At what biaxial strain in the (0001) plane does the volume per atom of La2O3 (P-3m1) reach 16.63 Å³, to within 0.02 Å³? We answer this with calculations using PBE in CP2K 2026.2. Runs are available at -2.4, -1.6, -0.8 and 0 % only, so the answer must be sought among these settings.

A first calculation at 0 % yields 16.85 Å³. It is known that stretching a crystal usually gives it more volume. With the present result too high, that points us towards -0.8 %, and the calculation there gives 16.74 Å³. From a linear estimate, about -1.60 % should hit the target. The closest available setting is -1.6 %, and its result is 16.62 Å³. This meets the target of 16.63 Å³ within the tolerance, and the search ends after three runs.